We calculate the transverse speed of sound of 14 crystals of two elements one by one with r2SCAN in the unnamed code until one lands within 0.100 km/s of 1.744 km/s. Earlier calculations supply the mean nearest-neighbour distance for every candidate. The table collects these values.

```
candidate             mean nearest-neighbour distance (Å)
GeC7 (P-43m)                                        1.649
NbPb2 (P6_222)                                      3.003
NaIn2 (P6_3/mmc)                                    3.049
BePd (CsCl type)                                    2.436
CdP4 (P2_1/c)                                       2.276
Ga2Au (antifluorite)                                2.646
TaN (wurtzite)                                      1.962
GeO2 (rutile)                                       1.877
Si3Sn (Fmm2)                                        2.420
AgPt (P4/mmm)                                       2.766
Nb3S4 (P6_3/m)                                      2.479
TiZn3 (Cu3Au type)                                  2.742
TcO3 (ReO3 type)                                    1.866
ZnSe (wurtzite)                                     2.454
```

For crystals of two elements, earlier results link a larger mean nearest-neighbour distance to a lower transverse speed of sound in most cases, and the search follows this trend.

First, GeC7 yields 8.509 km/s. That is too high, so the next candidate has a larger mean nearest-neighbour distance: NaIn2, at 3.049 Å. It gives 1.754 km/s. This crystal fits the target of 1.744 km/s, and the search stops here.